Mean nearest-neighbour distance of HfTi3AlN3 (P-3m1) as a function of strain along [0001] under uniaxial stress

For HfTi3AlN3 (P-3m1), the strain along [0001] under uniaxial stress is sought at which the mean nearest-neighbour distance equals 2.184 Å, within 0.001 Å. Calculations with LDA, carried out in VASP, provide the answer. Calculations can be performed only at the following settings: 0, +1.2, +2.4 and +3.6 %.

The search begins at 0 %, where the value obtained is 2.180 Å. At this stage the result is too low. It is known that stretching a crystal usually moves its atoms apart, and the search therefore moves to +2.4 %, where the value is 2.190 Å.

A straight line through the last two runs reaches the target at about +1.0 %. The nearest available setting is +1.2 %, which gives 2.185 Å. The deviation from the target is within the tolerance, and the search ends here.